## Maximum zone-centre phonon frequency without LO shift of BAs (zinc blende) as a function of biaxial strain in the (001) plane

At which biaxial strain in the (001) plane does the maximum zone-centre phonon frequency without LO shift of BAs (zinc blende) reach 699.77 cm⁻¹, within 2.00 cm⁻¹? PBEsol calculations in GPAW 26.7.0 answer this. The entries for this crystal cover -2.4, -1.6, -0.8 and 0 % and no other settings.

A first calculation at -1.6 % yields 711.48 cm⁻¹. The value is above the target. With one point the direction is unknown, so the next run is at -2.4 %, giving 720.01 cm⁻¹. By linear estimate from the last two runs, the target lies near -0.50 %. The run at -0.8 %, the closest setting available, gives 703.30 cm⁻¹. The last step went the right way but not far enough, so 0 % is next. It gives 694.88 cm⁻¹. Neither -0.8 % nor 0 %, two neighbouring settings, gives a result within the tolerance, although the target of 699.77 cm⁻¹ lies between them. Setting -0.8 % is closer, with 703.30 cm⁻¹. The target would be reached at about -0.46 % on a straight line between the two.